At which strain along [001] under uniaxial stress does NaTlSb2Se4 (C2/m) reach a mean nearest-neighbour distance of 2.857 Å, within 0.001 Å? We answer that by running PBEsol calculations in VASP 6.6.1. Keep in mind that the choices are -1, 0, +1 and +2 %. We can't do a run at any other setting.

Starting at 0 %, we get 2.863 Å. The value is above the target, but one run doesn't tell us which way to move. At +1 % we get 2.860 Å. If you draw a straight line through the last two points, it reaches the target near +2.0 %. So we go to +2 %, the closest available, and get 2.857 Å. This result meets the target within the tolerance, and with three runs made, we're finished.